Search among 17 crystals of three elements for one with a density of 5.2 g/cm³, with a tolerance of 0.2 g/cm³. The density of each candidate is calculated in turn, with rVV10 in VASP.

The mean atomic mass of each candidate is already known and is listed below.

| candidate | structure | mean atomic mass (u) |
|---|---|---|
| MgPb3O4 | P4/mmm | 88.7 |
| In4BiSb3 | I4mm | 129.2 |
| VMoS4 | C2/m | 45.9 |
| B2PN | P3m1 | 16.7 |
| H9C14I | Pnma | 12.7 |
| CaHfBr6 | Pmma | 87.2 |
| WMo3Te8 | P-6m2 | 124.4 |
| ZnSnO2 | P4mm | 54.0 |
| ReTeSe | P-3m1 | 130.9 |
| MgSnS2 | P4/mmm | 51.8 |
| Ga4GeTe7 | P-3m1 | 103.7 |
| Bi2TeSe2 | R-3m | 140.7 |
| Au2Ge2Te5 | P-3m1 | 130.8 |
| CdAuSb3 | I4mm | 134.9 |
| H3CI | P2_1/c | 28.4 |
| TaNbC | P3m1 | 95.3 |
| WMoSe6 | Amm2 | 94.2 |

Within crystals of three elements, earlier results mostly pair a higher mean atomic mass with a higher density. The selection follows this.

First candidate: B2PN, with a density of 3.1 g/cm³.

Too low. Next is MgSnS2, which has a higher mean atomic mass (51.8 u), giving 3.9 g/cm³.

A linear estimate from the last two results places the target near a mean atomic mass of 108.8 u. The closest remaining candidate is Ga4GeTe7 (103.7 u), which gives 6.1 g/cm³.

The two most recent results, joined by a straight line, point to a mean atomic mass of roughly 82.5 u. CaHfBr6, with 87.2 u, is the nearest remaining candidate, and its calculation gave 5.2 g/cm³.

That matches the target within tolerance, and the search ends with this crystal.